# Finding the biaxial strain in the (001) plane that gives LiAlO2 (P4_12_12) its wanted density

This search asks at which biaxial strain in the (001) plane LiAlO2 (P4_12_12) reaches a density of 2.636 g/cm³, within 0.005 g/cm³. UPET with PET-MAD-S 1.6+D3(BJ) supplies the values. The available runs use -1.6, -0.8, 0, +0.8 and +1.6 %, and nothing lies in between.

We start at -1.6 % and obtain 2.724 g/cm³. The current result is too high. Since stretching a crystal usually lowers its density, the next run moves to 0 %, which gives 2.673 g/cm³. A straight line through the last two runs reaches the target at about +1.16 %. The nearest available setting is +0.8 %, and it gives 2.647 g/cm³. The direction is right, the step too small. At +1.6 %, further along, we obtain 2.620 g/cm³. The target of 2.636 g/cm³ lies between the results for +0.8 % and +1.6 %, two neighbouring settings, but neither result falls within the tolerance. The closest is +0.8 %, with 2.647 g/cm³. A straight line between the two results reaches the target at about +1.13 %.